The question is at which biaxial strain in the (001) plane the volume per atom of VAl3 (I4/mmm) reaches 14.44 Å³, within 0.03 Å³. Calculations with r2SCAN in VASP are used to answer it. Calculations could be carried out only at the following settings: 0, +1, +2 and +3 %.

Starting at +1 %, the calculation yielded 14.65 Å³.

It is known that stretching a crystal usually gives it more volume. As the present value is too high, the search moved to 0 %, which gave 14.42 Å³.

This result falls within the accepted tolerance around the target of 14.44 Å³. No further setting was tested.

Interpolation between the runs places exactly 14.44 Å³ near +0.09 %.